## Target density for HfNbC2 (P4/mmm) and the biaxial strain in the (001) plane that gets there

We want the biaxial strain in the (001) plane that brings the density of HfNbC2 (P4/mmm) to 9.8 g/cm³, give or take 0.1 g/cm³. Calculations with PBE, run in CP2K, are used to find it. Only 0, +1.5, +3 and +4.5 % are on offer as run settings.

First run at 0 %: 10.4 g/cm³. Current result too high. Physically, stretching a crystal usually lowers its density. That points towards +1.5 %, which returns 10.2 g/cm³. A straight line through the last two runs reaches the target at about +4.5 %. The nearest setting available is +4.5 %, which gives 9.7 g/cm³. Inside the tolerance, so no further runs are needed. Three runs in all.